# Search over biaxial strain in the (0001) plane for a prescribed volume per atom of AlGa3O6 (R3)

Using tblite with GFN1-xTB, we determined which biaxial strain in the (0001) plane brings the volume per atom of AlGa3O6 (R3) to 10.737 Å³, allowing a deviation of 0.040 Å³. Runs are available at -3, -1.5, 0, +1.5 and +3 % and at no other settings.

A calculation at 0 % gives a value of 10.329 Å³. The value obtained so far is too low. Since stretching a crystal usually gives it more volume, the next run was made at +1.5 %, which gives 10.529 Å³. From the last two runs, a linear estimate puts the target at approximately +3.1 %. At +3 %, the closest available setting, the value is 10.727 Å³. This meets the target within the tolerance, and the search is therefore complete.